# A search over biaxial strain in the (110) plane for a target strain normal to the plane in Al4CuRu (P4/mmm)

We want to find the biaxial strain in the (110) plane at which Al4CuRu (P4/mmm) has a strain normal to the plane of 1.58 %, to within 0.20 %. The calculations are done with PBEsol in GPAW 26.7.0. For this question, only the settings -1.5, -0.75, +0.75 and +1.5 % are open to us in the runs.

Run 1 is made at +1.5 %. Result: −1.51 %. Known from physics: a crystal that is stretched in a plane usually gets thinner across it. With the current value too low, the search moves to +0.75 % and obtains −0.78 %. The last two runs, joined by a straight line, point to roughly −1.67 %. At −1.5 %, the nearest setting available, the result is 1.59 %. With this, the target of 1.58 % is met within the tolerance, and the search stops.